# A worked search: the Debye temperature of crystals of three elements

Which of 14 crystals of three elements had a Debye temperature of 241 K, within 10 K? To find out, we calculated the Debye temperature of one candidate at a time, using SevenNet-0 in SevenNet 0.13.0.

The following table shows the volume per atom for each candidate, taken from earlier calculations.

\begin{tabular}{lr}
\hline
candidate & volume per atom (Å³) \\
\hline
GdSiO (R-3m) & 17.6 \\
Al8SbP7 (Cm) & 21.7 \\
Cr3GaN (Pm-3m) & 11.2 \\
TaCrO4 (Cmcm) & 13.3 \\
InCoCu (P3m1) & 14.9 \\
ZrTaCl6 (Fm-3m) & 30.3 \\
NbVSi4 (C2/m) & 13.9 \\
Sc2CdO4 (spinel) & 13.4 \\
Zr2GaC (P6\_3/mmc) & 17.4 \\
Pb2TeSe (P4/mmm) & 32.9 \\
Ge2OF5 (C2/m) & 12.1 \\
Sc3AlN4 (P4/mmm) & 10.8 \\
TaRhRu2 (P4/mmm) & 14.9 \\
Ga3InAs4 (P-43m) & 25.2 \\
\hline
\end{tabular}

Our choice was guided by earlier results for crystals of three elements. In those, a larger volume per atom had mostly come with a lower Debye temperature.

The search started with Pb2TeSe. The calculation gave 170 K. The last value was too low, so we looked for a smaller volume per atom. With 25.2 Å³, Ga3InAs4 fit, and it gave 239 K. Its result fell within the tolerance of the target, and we ended the search after two runs.